**The strain along [110] under uniaxial stress at which GePbC2 (P-4m2) reaches a target volume per atom**

For GePbC2 (P-4m2), we search for the strain along [110] under uniaxial stress at which the volume per atom equals 15.145 Å³ within 0.010 Å³. All runs use PET-OMat-S in UPET 0.3.1. Only -2, -1, 0, +1 and +2 % are available as settings for the runs.

We begin with 0 %. The result is 15.265 Å³.

We know that stretching a crystal usually gives it more volume. With the current value too high, this points to −2 %, which yields 15.140 Å³. That is close enough to the target 15.145 Å³, and the search ends. It takes two runs in total.